Which of 14 crystals of space group I-4m2 that contain sulfur has a band gap of 0.480 eV, within 0.050 eV? The band gap is calculated for one candidate at a time with r2SCAN in the unnamed code. The formation energy of each candidate is known from earlier calculations and is listed below.

```
candidate,formation energy (eV/atom)
GeBiSbS4,-0.20
In2CuAsS2,-0.54
In2GeTe2S2,-0.25
ZnCd2Se2S,-0.80
Al2CuAsS2,-0.83
Cd2HgSe2S,-0.60
Ga2CuPS2,-0.64
GeBi2Te2S2,-0.06
Cd5S4O,-0.87
Sc2GeTe2S2,-1.15
MgHg4S5,-0.51
Mg2ZnSe2S,-1.31
YNbSiGeS8,-0.96
ZnPb2Se2S,-0.51
```

Within crystals of space group I-4m2 that contain sulfur, earlier work shows that a smaller band gap is mostly found together with a higher formation energy, and candidates are chosen accordingly.

Starting with Al2CuAsS2, one obtains 1.306 eV. The value lies above the target, so MgHg4S5, whose formation energy of −0.51 eV/atom is higher, is calculated next, giving 0.383 eV. A linear estimate from the last two results places the target near a formation energy of −0.54 eV/atom. The closest remaining candidate is In2CuAsS2, at −0.54 eV/atom, which yields 0.000 eV. Contrary to the rule of thumb, In2CuAsS2 lies further from the target, which shows that the formation energy is not all that counts. With the result below the target, ZnCd2Se2S follows, having a formation energy of −0.80 eV/atom, which is lower. Its result is 1.325 eV. From the last two results, a linear estimate suggests a formation energy of about −0.63 eV/atom. The remaining candidate nearest to this is Ga2CuPS2 (−0.64 eV/atom), giving 0.779 eV. With the result above the target, Cd2HgSe2S follows, having a formation energy of −0.60 eV/atom, which is higher. Its result is 0.504 eV. This crystal meets the target within the tolerance and is the one sought, found after six runs.